We want the share of S replaced by Se at which the volume per atom of Mo4Te5S3 (Cm) comes to 23.908 Å³, give or take 0.050 Å³. Calculations with r2SCAN+rVV10 in VASP 6.6.1 should tell us. The choice is restricted to the settings we can actually run, which are 0, 33.3, 66.7 and 100 %.

First up is 66.7 %, giving 23.517 Å³. That is too low, and one run does not show which way to move, so the second run goes at 0 %. It gives 22.833 Å³.

The last step went the wrong way, so the next run is on the other side, at 100 %. It gives 23.875 Å³. The search ends here, since this is within the tolerance. Total: three runs.